The task: find the pressure at which the band gap of MgSnO2 (P4mm) comes to 0.85 eV, within 0.04 eV. The runs use PBE+D3(BJ) in VASP 6.6.1. The choice of settings is fixed. Calculations can be done at 0, 2, 4 and 6 GPa, and at no other values.

The search begins at 6 GPa, with a result of 0.66 eV. At the end of the range, the first run gave a value that is too low. That leaves settings on one side only. Next is 4 GPa, which gives 0.87 eV. This is within the tolerance. The search ends. Interpolating between the runs, the value would be exactly 0.85 eV near 4.19 GPa.